Target volume per atom of MgZn2 (cubic Laves) and the corresponding biaxial strain in the (001) plane

For MgZn2 (cubic Laves), the biaxial strain in the (001) plane that brings the volume per atom to 16.00 Å³ within 0.03 Å³ was sought through calculations with PBE in SIESTA. The settings available for the runs are limited to -3, -2, -1 and 0 %.

The first run, at 0 %, gave 16.22 Å³.

The result up to this point was too high. This, together with the fact that stretching a crystal usually gives it more volume, led to −1 % being calculated next, and 15.99 Å³ was obtained. This lies within the tolerance, and the search was ended after two runs.